The question was which pressure brings the density of ZrP (rock salt) to 5.763 g/cm³, give or take 0.010 g/cm³. I answered it with PBEsol runs in GPAW 26.7.0. Keep in mind that the settings are limited to 0, 2.5, 5 and 7.5 GPa.

The first run, at 0 GPa, gave 5.670 g/cm³. So far the value is too low. Since pressure raises the density, the next setting should be 2.5 GPa. It gives 5.763 g/cm³. This lies within the tolerance of the target. The search took two runs.